Using PBE in PySCF, we look for the thickness of a film with (110) faces that gives CdTe (zinc blende) a minimum direct gap of 1.56 eV, within 0.01 eV. Before these calculations were made, the structures were relaxed with PBEsol, a different method. Only a discrete set of settings can be examined here, namely 7, 9.3, 11.6 and 13.9 Å.

The search starts at 11.6 Å, where the calculation gives 1.42 eV. Since the value is too low and a single run gives no direction, a further run follows at 9.3 Å. It gives 1.56 eV. The result meets the target of 1.56 eV within the tolerance, which ends the search after two runs.